## Finding the thickness of a film with (0001) faces that gives LiTaO3 (R-3) a chosen electron affinity

Calculations with PBE in VASP are used to find the thickness of a film with (0001) faces at which the electron affinity of LiTaO3 (R-3) comes to 2.311 eV, within 0.006 eV. Calculations can be run only at the settings 4.8, 9.7, 14.5 and 19.3 Å, so the answer has to be taken from among these values.

The first run, at 14.5 Å, gives 2.294 eV. This lies below the target. To see which way the value moves, a second run is made at 4.8 Å, which gives 2.196 eV.

That step was in the wrong direction. The next run is at 19.3 Å, on the opposite side, and yields 2.308 eV. This meets the target of 2.311 eV within the tolerance, and no further runs are needed.